Finding the share of P replaced by As at which AlP (zinc blende) reaches a given density

Which share of P replaced by As gives AlP (zinc blende) a density of 3.4 g/cm³, to within 0.1 g/cm³? Calculations with r2SCAN in GPAW 26.7.0 are used to find out. Consider only 0, 25, 50, 75 and 100 %, since runs at any other setting are not possible here.

We begin at 25 % and obtain 2.7 g/cm³. The result falls short of the target. With only one run the direction is unknown, so we calculate at 75 % as well and obtain 3.4 g/cm³. This meets the target of 3.4 g/cm³ within the tolerance. The search ends after two runs.